Using SIESTA 5.4.2 with PBEsol, we search for the biaxial strain in the (001) plane at which the density of AlNi (CsCl type) equals 6.054 g/cm³ within 0.005 g/cm³. The set of available settings is limited to -1.5, -0.75, 0, +0.75 and +1.5 %.

We start at +1.5 %, which gives 5.963 g/cm³. The current value is too low, and stretching a crystal usually lowers its density. This points towards 0 %, where the result is 6.023 g/cm³. A linear estimate from the last two runs puts the target at about -0.78 %. The nearest setting we can use is -0.75 %, giving 6.039 g/cm³. A straight line through the last two runs reaches the target at about -1.45 %. The nearest available setting is -1.5 %, which gives 6.057 g/cm³. As this falls within the tolerance, we stop the search, having made four runs in total.